Among 13 crystals that contain cadmium, one with a formation energy of −0.376 eV/atom, within 0.050 eV/atom, is sought. Calculations use MACE-MPA-0+D3(BJ) in MACE, one candidate per run.

For each candidate, mean nearest-neighbour distance is already available from earlier calculations:

```
candidate      structure  mean nearest-neighbour distance (Å)
ZnCdHg2Te4          Pmm2                               2.7430
CdHg3I5Br3          Pmm2                               2.7452
MgZnCdO3              Cm                               2.0130
Cd4Te2SeS             Cm                               2.6504
Al2CdTe4          spinel                               2.7907
Cd3Se2S           Cmc2_1                               2.6013
Zn5Cd3O8              Pm                               2.0222
Mg2ZnCd2S5          Imm2                               2.4315
GaInCdO4             R3m                               2.0554
CsCdN3O6              R3                               1.5437
CdBiS2Cl            Pnma                               2.6197
Cd3Hg3Se5S          P3m1                               2.6399
Mg2Cd6TeSe4S3         Cm                               2.5686
```

The choice of candidate follows a trend seen in earlier results for crystals that contain cadmium. There, a larger mean nearest-neighbour distance mostly comes with a higher formation energy.

The search starts with Cd3Se2S, which gives −0.610 eV/atom. To raise the value, a crystal with a larger mean nearest-neighbour distance is taken: Al2CdTe4, at 2.7907 Å. Its result is −0.352 eV/atom. This is the crystal sought, and the search ends.